For Ga2O3 (R-3c), we seek the share of Ga replaced by Al at which the band gap comes to 5.1 eV within 0.2 eV, using HSE06@PBE calculations in GPAW 26.7.0. All structures were first relaxed with PBEsol and then used for these calculations. Calculations are available only at 0, 25, 50, 75 and 100 %, so the answer must be chosen from these settings.

A first calculation at 0 % yields 4.4 eV. The value from the first run, made at a limiting setting, falls below the target. The search therefore continues on the only side left, where 25 % gives 5.1 eV. This agrees with the target of 5.1 eV within the tolerance, so the search ends after two runs.